### Selection of a crystal by band gap among crystals that contain hafnium

The task is to find which of 9 crystals that contain hafnium has a band gap of 3.95 eV, within 0.20 eV. The band gap is calculated for one candidate at a time with TPSS in Quantum ESPRESSO 7.5. The calculations were performed on structures previously relaxed with PBE.

The mean atomic mass of each candidate is already known and is listed below.

```
candidate   structure  mean atomic mass (u)
ZrHf2TiS8        C222                  62.7
HfTaNb4N6        P3m1                  67.9
Hf2TiSi3C6       P31m                  46.8
HfMoN2          P-6m2                  75.6
HfWO4            Cmmm                  71.1
ZrHfSi2O8       I-4m2                  37.8
ZrHfO4           Pmmn                  55.6
HfTi2O6          C222                  41.1
Ba2HfTiO6        Amm2                  59.7
```

The selection uses a trend from earlier results for crystals that contain hafnium: where the mean atomic mass is higher, the band gap is mostly smaller.

The search starts with HfMoN2, which gives 0.00 eV. Too low. Moving to a lower mean atomic mass, the next run is Hf2TiSi3C6 (mean atomic mass 46.8 u), with a result of 1.08 eV. The result falls short of the target. The next candidate has a lower mean atomic mass: ZrHfSi2O8 (37.8 u), which gives 4.92 eV. The linear estimate is a mean atomic mass of about 40.1 u. Among the candidates not yet calculated, HfTi2O6 is closest with 41.1 u. It gives 3.95 eV. This is the required crystal. The search is complete after four runs.